## Finding the biaxial strain in the (001) plane that gives Mo4SiGe7 (Pm) the wanted density

This search looks for the biaxial strain in the (001) plane that gives Mo4SiGe7 (Pm) a density of 7.976 g/cm³, within 0.009 g/cm³. All runs use PBE in VASP 6.6.1. The available settings are -0.5, 0, +0.5 and +1 %, and no others can be run.

Our first run is at 0 %, with a result of 8.032 g/cm³.

So far the result is too high. The physics helps here: stretching a crystal usually lowers its density. Following that, we go to +1 %, which gives 7.915 g/cm³.

A straight line through the last two runs reaches the target at about +0.48 %. The nearest available setting is +0.5 %, which gives 7.973 g/cm³.

That lands within the tolerance, so we are done after three runs.